**The substitution energy across nitrogen-doped crystals: looking for a given value**

Among 13 nitrogen-doped crystals, one with a substitution energy of 4.30 eV is wanted. Results within 0.20 eV count as a match. The substitution energy comes from PBE calculations in GPAW 26.7.0, done for one candidate after another.

Earlier calculations give the change in volume per atom for every candidate. We collect them in the following table.

\begin{tabular}{lrrr}
\hline
candidate & crystal structure & defect & change in volume (\%) \\
\hline
Mg3ZnO4 & Pm-3m & N-doped, cell of 32 atoms & 0.683 \\
KO & P-62m & N-doped, cell of 36 atoms & 0.789 \\
Si3SnC4 & P3m1 & N-doped, cell of 32 atoms & -0.532 \\
Si3Sn2C5 & P3m1 & N-doped, cell of 30 atoms & -0.199 \\
Ge7C & P-43m & N-doped, cell of 32 atoms & 0.476 \\
GeO2 & P4\_2/mnm & N-doped, cell of 24 atoms & 0.866 \\
Si5SnC6 & P3m1 & N-doped, cell of 36 atoms & -0.597 \\
Y2SiGeO7 & Cm & N-doped, cell of 33 atoms & 0.808 \\
C & diamond & N-doped, cell of 54 atoms & 0.369 \\
SiGe & zinc blende & N-doped, cell of 32 atoms & -4.026 \\
Si2GeC & P3m1 & N-doped, cell of 36 atoms & 0.560 \\
SiGe2Sn3 & P3m1 & N-doped, cell of 24 atoms & -3.907 \\
ZrO2 & Ccce & N-doped, −3.6\% biaxial strain in the (110) plane, cell of 24 atoms & 0.562 \\
\hline
\end{tabular}

The choice of candidate follows earlier results. For nitrogen-doped crystals, the change in volume per atom and the substitution energy mostly rise together.

The search begins with N-doped Ge7C. Its substitution energy is -0.14 eV. This result is too low. So the next candidate should have a larger change in volume per atom. I chose N-doped GeO2, with a change in volume per atom of 0.866 %. It gives 4.26 eV. This crystal meets the target. No further candidates need to be checked.